This section follows a search through 9 crystals that contain zirconium for a formation energy of −3.28 eV/atom, with a tolerance of 0.10 eV/atom, where each candidate was calculated in turn with PBEsol in VASP 6.6.1. The mean atomic mass, already known for each candidate, is listed in the following table.

| candidate | mean atomic mass (u) |
|---|---|
| ZrTa2Ga9 (C2/m) | 90.05 |
| ZrSn5N8 (F-43m) | 56.92 |
| Zr3VC2N2 (R3m) | 47.08 |
| BaSrZrTiO6 (Pmm2) | 46.00 |
| ZrHfCo4Si4 (Cmmm) | 61.78 |
| Zr2NbTe6 (C2/m) | 115.66 |
| Zr3Hf2C5 (R-3m) | 69.07 |
| BaSrZr2O6 (P4/mmm) | 50.34 |
| ZrMo2 (cubic Laves) | 94.37 |

The choice of candidates was guided by a trend seen earlier for crystals that contain zirconium: where the mean atomic mass is higher, the formation energy is mostly higher as well.

The first candidate is ZrTa2Ga9, whose formation energy comes out as −0.34 eV/atom.

The value is too high, which points to a crystal with a lower mean atomic mass, and BaSrZrTiO6, whose mean atomic mass is 46.00 u, yields −3.31 eV/atom.

This is the crystal that was sought, and the search ends here.